At which biaxial strain in the (001) plane does the density of BaSe (rock salt) reach 4.93 g/cm³, within 0.01 g/cm³? Calculations with PBEsol in ABINIT answer this. We can compute the crystal only at -1.5, -0.75, 0, +0.75 and +1.5 %.

A first calculation at 0 % yields 5.06 g/cm³.

The value so far is too high. Since stretching a crystal usually lowers its density, the next run moves to +1.5 %, which gives 4.93 g/cm³.

That meets the target of 4.93 g/cm³ within the tolerance, so no further runs are needed.